**Tuning the minimum direct gap of ZnCdW2O8 (P2) by biaxial strain in the (001) plane**

For ZnCdW2O8 (P2), the biaxial strain in the (001) plane is adjusted until the calculated minimum direct gap lies within 0.005 eV of 2.869 eV. All runs use PBEsol in VASP. Calculations are available only at the following settings: -3, -2, -1 and 0 %.

The first run, at 0 %, gives 2.935 eV.

With −2 %, the next run gives 2.870 eV. This setting was chosen because the first run, made at the outermost available setting, gave a value above the target, which leaves settings on one side only. With this result the target of 2.869 eV is reached within the tolerance, and the search stops.